Choosing among crystals that contain hafnium by formation energy

In this exercise, the formation energy of 11 crystals that contain hafnium is calculated one candidate at a time, using PBEsol in VASP, until one comes within 0.10 eV/atom of −0.76 eV/atom.

Earlier calculations give the volume per atom of each candidate, as listed in the table below.

```
candidate	volume per atom (Å³)
Hf2Nb2CN3 (Pm)	11.12
Ca2HfNbO6 (P4/mmm)	13.01
Ba2Sc4ZrHfO12 (Pm)	12.54
Hf2NiCu (Amm2)	16.05
HfWSiGeO8 (Imm2)	10.19
Ca2HfMnBi4 (P-4m2)	26.89
Hf4Ni4Si3Pb (P-43m)	16.46
HfSiGe2O8 (Pm)	9.75
Hf2Hg (I4/mmm)	20.94
CaHfCd2Sn4 (P4/mmm)	23.23
HfSi4GeO12 (C2)	14.15
```

Earlier results for crystals that contain hafnium show that those with a larger volume per atom mostly have a higher formation energy, and we use this to guide the choice.

For CaHfCd2Sn4, the first candidate, the calculated formation energy is −0.28 eV/atom. This is too high, so the next candidate should have a smaller volume per atom: Hf2Hg, with 20.94 Å³. It gives −0.20 eV/atom. The rule of thumb fails here: Hf2Hg lies further from the target than before. The volume per atom is not all that counts, and the search continues. To bring the value down, we pick a crystal with a smaller volume per atom: Hf4Ni4Si3Pb, at 16.46 Å³. This gives −0.70 eV/atom. As this falls within the tolerance, the search ends with this crystal, after three runs in total.